Which of 10 crystals that contain aluminium has a maximum zone-centre phonon frequency without LO shift of 299.7 cm⁻¹, within 10.0 cm⁻¹? The maximum zone-centre phonon frequency without LO shift is calculated for one candidate at a time with RPBE in GPAW.

Earlier calculations provide the mean nearest-neighbour distance for every candidate, as shown in the following table.

```
candidate     structure  mean nearest-neighbour distance (Å)
Al2SbAs           P-4m2                               2.5792
AlBP2              P3m1                               2.1082
Al2PN              P3m1                               2.0541
Al3Co            P4/mmm                               2.5692
AlGaBi2           P-4m2                               2.8160
GaAlP2             P3m1                               2.4070
Al2Pt      antifluorite                               2.5922
Al2AsP            P-4m2                               2.4364
Al2AsP              R3m                               2.4281
AlInP2             P3m1                               2.4499
```

Earlier results for crystals that contain aluminium show that those with a larger mean nearest-neighbour distance mostly have a lower maximum zone-centre phonon frequency without LO shift. The next candidate is chosen with this in mind.

The first crystal to be calculated is Al2Pt, and the result is 280.7 cm⁻¹.

To bring the value up, the next candidate should have a smaller mean nearest-neighbour distance. The choice is Al3Co, at 2.5692 Å, which gives 304.3 cm⁻¹.

That meets the target of 299.7 cm⁻¹ within the tolerance, and the search stops after two runs.